Candidates: 8 crystals of space group P4/m that contain iodine. Wanted: a band gap of 1.012 eV, tolerance 0.030 eV. The band gap is computed candidate by candidate with PBE in GPAW 26.7.0. The following table gives the volume per atom of each candidate. All values come from earlier calculations.

| candidate | volume per atom (Å³) |
|---|---|
| Cs2GePbI6 | 47.1 |
| Na2CuSbI6 | 37.8 |
| KNa2SbI6 | 47.3 |
| Na2LiSbI6 | 39.9 |
| Rb2CdSnI6 | 44.6 |
| Cs2CdSnI6 | 46.2 |
| Cs2SnPbI6 | 49.9 |
| Cs2GeSnI6 | 46.2 |

Guide for this search: among crystals of space group P4/m that contain iodine, those with a larger volume per atom mostly have a larger band gap. This comes from earlier results.

1. The first candidate is KNa2SbI6. Its band gap comes out as 0.279 eV.
2. The result is below the target. Cs2SnPbI6 has a larger volume per atom (49.9 Å³) and is tried next. It gives 1.015 eV.

Cs2SnPbI6 meets the target with 1.015 eV. The search took two runs.